I looked for the biaxial strain in the (0001) plane at which the mean nearest-neighbour distance of ZrSnSe4 (P-3m1) hits 2.7257 Å (tolerance 0.0020 Å), using MACE-MPA-0+D3(BJ) in MACE 0.3.16. Runs are only available at -2.4, -1.2, 0, +1.2 and +2.4 %.

I started at 0 % and got 2.7023 Å. So far the result is too low. Because stretching a crystal usually moves its atoms apart, the setting moves to +2.4 %, which gives 2.7249 Å. This is within the tolerance, and the search is done.